Adjusting biaxial strain in the (110) plane to reach a chosen strain normal to the plane in CaTl2Si2 (P4mm)

Goal: a strain normal to the plane of −0.546 % (tolerance 0.060 %) for CaTl2Si2 (P4mm), by adjusting the biaxial strain in the (110) plane. Method: PBEsol in Quantum ESPRESSO. The available settings are limited to -1, -0.5, +0.5 and +1 %, and I have no runs at any other value.

Starting point: +0.5 %, result −0.299 %.

At this point the result is too high. I know that a crystal that is stretched in a plane usually gets thinner across it, so the next setting to try is +1 %. It gave −0.587 %. The result lies within the tolerance of the target, so no further runs are needed.